Goal: a transverse speed of sound of 3.539 km/s (tolerance 0.010 km/s) for NaF (rock salt), by adjusting the pressure. Method: PBEsol in VASP 6.6.1. The available settings are limited to 0, 1.5, 3, 4.5 and 6 GPa, and I have no runs at any other value.

I started at 0 GPa and obtained 3.374 km/s. Because the first result was too low at the extreme setting, only one side of the range is left to search. I took 1.5 GPa next and obtained 3.439 km/s. The linear estimate from the two latest runs is 3.8 GPa. Taking the nearest setting, 4.5 GPa, I obtained 3.539 km/s. The result lies within the tolerance of the target, so no further runs are needed.